**Strain along [100] under uniaxial stress and the uniaxial stress of W2MoO9 (Cmmm)**

The task is to find the strain along [100] under uniaxial stress that brings the uniaxial stress of W2MoO9 (Cmmm) to 6.50 GPa. A deviation of up to 0.70 GPa is accepted. We use PBE in VASP 6.6.1. The calculations can be done at -2, -1, +1 and +2 % only.

The search begins at −1 %, with a result of −3.54 GPa. The value so far is too low. It is known that more stretching needs more tensile stress. The next run therefore used +1 % and gave 3.40 GPa. The last two runs define a straight line. It meets the target near +1.9 %. The nearest setting we can use is +2 %, which gives 6.62 GPa. With 6.62 GPa at +2 %, the target is met. This took three runs.

All runs described above are listed here in order.

| strain (%) | uniaxial stress (GPa) |
|---|---|
| −1 | −3.54 |
| 1 | 3.40 |
| 2 | 6.62 |